### Matching a wanted minimum direct gap within a set of crystals of space group Amm2

Among 12 crystals of space group Amm2, a crystal with a minimum direct gap of 1.5 eV, within 0.1 eV, is sought. The candidates are calculated individually with PBEsol in Quantum ESPRESSO.

Earlier calculations provide the volume per atom for every candidate, as given in the following table.

| candidate | volume per atom (Å³) |
|---|---|
| Li2TaNbO6 | 13.89 |
| AlGa3P4 | 20.21 |
| SrHf2PbS6 | 23.08 |
| Al4As3P | 22.25 |
| SrHf2PbSe6 | 26.36 |
| Zr3HfO8 | 11.00 |
| HfTiGe2O6 | 12.88 |
| TaNbAg2O6 | 16.70 |
| SrHf2PbO6 | 13.78 |
| Ba2TiSnO6 | 13.50 |
| NbGaPb2O6 | 12.66 |
| SrCa3Zn2As4 | 28.17 |

Earlier results for crystals of space group Amm2 show that those with a larger volume per atom mostly have a smaller minimum direct gap. This relation guides the choice of the next candidate.

The first candidate is HfTiGe2O6, with a minimum direct gap of 2.5 eV. Being too high, the last result points to a larger volume per atom. TaNbAg2O6, with 16.70 Å³, is calculated next and gives 1.5 eV. This is the crystal that was sought, and the search ends here.